We search for the biaxial strain in the (010) plane that brings the density of Ga2SiO5 (Pnma) to 4.574 g/cm³ ± 0.009 g/cm³, using MACE-MPA-0 in MACE 0.3.16. The accessible settings are limited to -3, -2, -1 and 0 %.

At 0 %, the first calculation yields 4.389 g/cm³. The current value is too low. It is known that stretching a crystal usually lowers its density. Accordingly, -1 % comes next and yields 4.452 g/cm³. By a linear estimate, the target lies at about -2.9 %. The next run uses -3 %, the nearest available, and gives 4.574 g/cm³. With the result this close to 4.574 g/cm³, within the tolerance, no further runs are needed. The search took three runs.